We want to find the strain along [111] under uniaxial stress at which MgO (rock salt) has a band gap of 4.67 eV, give or take 0.01 eV. To do so, we run calculations with LDA in FLEUR MaX-R8.1. Before these calculations, each structure was relaxed with another method, r2SCAN. The calculations can only be carried out at a fixed set of settings, namely 0, +0.5, +1 and +1.5 %.

The first run, at +1.5 %, gives 4.62 eV.

The first run already used a setting at one end of the available range, and its result came out too low. That leaves only settings on one side to try, so the next run uses +1 %. It gives 4.67 eV. With this, the target of 4.67 eV is met within the tolerance, and no further runs are needed.